At what biaxial strain in the (111) plane does the in-plane stress of Mn2ZnTe4 (spinel) come to -0.20 GPa within 0.03 GPa? I determined this with CHGNet 0.3.0 calculations in the chgnet package. The available runs cover -1.5, -0.75, +0.75 and +1.5 % and nothing in between.

My first calculation is at +0.75 %. It gives 0.20 GPa. At this point the value was too high, and it is known that more stretching needs more tensile stress. Following that, I tried -1.5 %, which gave -0.32 GPa. From a straight line through the last two runs I expect the target near -0.98 %, so I go to -0.75 %, the closest available. The result is -0.19 GPa. This result meets the target within the tolerance, and three runs were enough.